Searching crystals of space group P3m1 for a wanted maximum zone-centre phonon frequency without LO shift

Among 11 crystals of space group P3m1, the one with a maximum zone-centre phonon frequency without LO shift of 456.12 cm⁻¹ is to be found, to within 20.00 cm⁻¹. The candidates are calculated one at a time in the unnamed plane-wave code with r2SCAN. For each candidate, the volume per atom has been calculated before. The values are as follows.

| candidate | volume per atom (Å³) |
|---|---|
| NbSi3C4 | 11.4 |
| Ga2In4Sb3As3 | 29.8 |
| Hf3Al2WC2 | 15.5 |
| Al3CuAg | 16.1 |
| AlGa2As2P | 22.0 |
| CdHgTeSe | 32.2 |
| Cd3HgS4 | 25.6 |
| AlGaIn4N6 | 14.0 |
| Al2GaP3 | 20.5 |
| YGa2N3 | 13.5 |
| Al2CuPt | 14.4 |

Among crystals of space group P3m1, a larger volume per atom has mostly been found together with a lower maximum zone-centre phonon frequency without LO shift in earlier results. The search is guided by this rule. To begin with, the maximum zone-centre phonon frequency without LO shift of YGa2N3 is calculated. It is 717.62 cm⁻¹. A larger volume per atom should bring the value down, so AlGa2As2P is chosen, with 22.0 Å³. Its result is 415.47 cm⁻¹. If a straight line is drawn through the last two results, the target is expected at a volume per atom of about 20.9 Å³. The closest candidate left is Al2GaP3 (20.5 Å³), for which 450.74 cm⁻¹ is obtained. The crystal that was sought has thus been found.